This section seeks the share of Sn replaced by Si that brings the lattice parameter c of SnO2 (rutile) to 2.703 Å within 0.030 Å, using a series of PBEsol calculations in GPAW 26.7.0. The set of settings at which calculations were possible is limited to 0, 25, 50, 75 and 100 %.

A first run is made at 50 %, giving 2.957 Å. This value is too high. Since a single run does not indicate in which direction to proceed, a second calculation is made at 25 %, which yields 3.079 Å. As the last step led away from the target, the next setting, 75 %, is chosen on the other side. It gives 2.834 Å. The direction was correct but the step too small. A further run at 100 % yields 2.693 Å. With this result inside the tolerance, the search is complete after four runs. An interpolation between the runs places the exact value of 2.703 Å at approximately 98.2 %.